Sought: one of 10 crystals that contain ruthenium with a mean nearest-neighbour distance of 2.48 Å, within 0.02 Å. Candidates are calculated one at a time with PBEsol in the unnamed code. Known mean atomic mass of the candidates:

```
candidate    structure  mean atomic mass (u)
Ru2SnPb3O9      P4/mmm                  72.4
RuAs2             Pnnm                  83.6
AgRu3       Cu3Au type                 102.8
AlRhRuW           P4mm                 103.7
Al2CuRu3         P-3m1                  70.1
VRu3        Cu3Au type                  88.5
RuWO5             Amm2                  52.1
Nb3AlRu2        P4/mmm                  84.6
Nb2RuMo         P4/mmm                  95.7
HoRu2Sn2        I4/mmm                 120.9
```

For crystals that contain ruthenium, earlier results link a higher mean atomic mass to a larger mean nearest-neighbour distance in most cases. The choice follows this rule.

For Ru2SnPb3O9, the first candidate, the mean nearest-neighbour distance is 2.13 Å.

The value falls short of the target, so the next candidate has a higher mean atomic mass. Nb2RuMo, at 95.7 u, gives 2.74 Å.

Drawing a straight line through the two most recent results points to a mean atomic mass of roughly 85.8 u. Among the candidates left, Nb3AlRu2 lies closest, at 84.6 u, and its calculation returned 2.73 Å.

This is too high, so the next candidate has a lower mean atomic mass: RuAs2, with 83.6 u. It gives 2.43 Å.

The four runs ended without a result for 2.48 Å. No untried candidate has a mean atomic mass between 83.6 u and 84.6 u, the range in which the results and the search rule place the wanted crystal. The closest was RuAs2, with 2.43 Å.